# Solution sheet: estimated Vickers hardness of crystals of space group P3m1

The candidates are 11 crystals of space group P3m1. The goal is an estimated Vickers hardness of 4.4 GPa, within 0.2 GPa. We calculate the estimated Vickers hardness of one candidate after another, with PET-MAD-S 1.6 in UPET 0.3.1.

We already have the volume per atom of each candidate from earlier calculations. They are listed below.

\begin{tabular}{lr}
\hline
candidate & volume per atom (Å³) \\
\hline
AlIn2Sb2P & 29.8 \\
GaIn2AsP2 & 24.8 \\
Ga2InAs3 & 24.7 \\
AlGa2AsN2 & 14.1 \\
GaInB2Sb2P2 & 20.4 \\
Ga3SbAsP & 23.9 \\
Ga4SbAs2P & 23.6 \\
Ge7C & 20.1 \\
AlGaIn4As6 & 26.6 \\
Al2GaAs3 & 22.9 \\
B4PN3 & 7.1 \\
\hline
\end{tabular}

The rule for crystals of space group P3m1 is simple. A larger volume per atom mostly comes with a lower estimated Vickers hardness. So volume per atom guides the search.

Al2GaAs3 is calculated first. Its estimated Vickers hardness is 6.0 GPa.

The result is above the target. We pick a crystal with a larger volume per atom. This is Ga3SbAsP, at 23.9 Å³. It gives 5.8 GPa.

That is too high. So a crystal with a larger volume per atom is next: GaIn2AsP2, with 24.8 Å³. It gives 5.0 GPa.

Too high. Next is AlGaIn4As6, whose volume per atom is larger (26.6 Å³). The result is 4.5 GPa.

This is the crystal we were looking for.